The question addressed was which of 15 crystals of space group R-3m would have a density of 5.27 g/cm³ with a tolerance of 0.30 g/cm³. Calculations with PBE in VASP were performed on one candidate at a time. The mean atomic mass of each candidate was already known and is listed in the following table.

<table>
<tr><th>candidate</th><th>mean atomic mass (u)</th></tr>
<tr><td>ScInN2</td><td>47</td></tr>
<tr><td>Mg4SiGe</td><td>33</td></tr>
<tr><td>RuMoN2</td><td>56</td></tr>
<tr><td>Al2Co5Pt</td><td>68</td></tr>
<tr><td>KInS2</td><td>55</td></tr>
<tr><td>CoNiRu2Si8</td><td>45</td></tr>
<tr><td>Ca8ZnCuO10</td><td>30</td></tr>
<tr><td>Zn12WMo</td><td>76</td></tr>
<tr><td>KLaO2</td><td>53</td></tr>
<tr><td>CaGa2Sb2</td><td>85</td></tr>
<tr><td>MgAl</td><td>26</td></tr>
<tr><td>Li7Ag2N3</td><td>26</td></tr>
<tr><td>Al2RuB6</td><td>24</td></tr>
<tr><td>Zr5SnN8</td><td>49</td></tr>
<tr><td>ScBN2</td><td>21</td></tr>
</table>

In earlier results for crystals of space group R-3m, crystals whose mean atomic mass was higher mostly also had a higher density. Candidates were chosen with this in mind.

Zr5SnN8 was calculated first, and its density was found to be 5.92 g/cm³. To lower the result, a candidate with a lower mean atomic mass was selected, namely CoNiRu2Si8 (45 u). It gave 5.33 g/cm³. This result identified the crystal that had been sought, after two runs.